**Matching a target ionisation energy within films with (001) faces that contain chlorine**

Among 14 films with (001) faces that contain chlorine, we searched for one with an ionisation energy of 4.12 eV, within 0.10 eV, calculating the ionisation energy with PBEsol in Quantum ESPRESSO 7.5 for one candidate at a time.

Prior calculations supplied the band gap for the candidates, which is tabulated as follows.

```
candidate         crystal structure                     film  band gap (eV)
Sr10N5Cl2F3(001)                  –  13 Å, Cl at the surface            1.2
NaClO4(001)                    Cmcm                    3.6 Å            5.6
LiInCl2(001)                      –   9 Å, Li at the surface            2.4
BaCl2(001)                     Pnma                   18.7 Å            5.0
AgCl(001)                 rock salt                   13.6 Å            0.8
CuAgCl2(001)                      –  11 Å, Cu at the surface            0.4
KTlCl2(001)                       –  12 Å, Tl at the surface            3.0
NaCl(001)                 rock salt                    5.6 Å            5.1
RbCl(001)                 rock salt                   13.1 Å            4.8
Cs2CuAgCl4(001)                   –  11 Å, Cu at the surface            1.6
Rb2CaH3Cl(001)                    –  15 Å, Cl at the surface            3.4
CsCl(001)                 rock salt                    3.4 Å            4.5
Cs2NaAgCl4(001)                   –  11 Å, Na at the surface            3.2
Na5Br2Cl3(001)                 C2/m                   12.8 Å            4.5
```

Previous results on films with (001) faces that contain chlorine showed the band gap and the ionisation energy mostly rising together, those with a larger band gap having a higher ionisation energy. This guided the search.

1. First, 5.32 eV was obtained for KTlCl2(001).
2. As the result was too high, Sr10N5Cl2F3(001) followed, with a smaller band gap of 1.2 eV. It gave 3.20 eV.
3. As the result was too low, LiInCl2(001) followed, with a larger band gap of 2.4 eV. It gave 5.94 eV.
4. Drawing a straight line through the last two results gave an estimated band gap of about 1.6 eV. The closest remaining candidate was Cs2CuAgCl4(001), with 1.6 eV, which gave 4.16 eV.

This value fell within the tolerance, so the crystal was accepted and the search was concluded.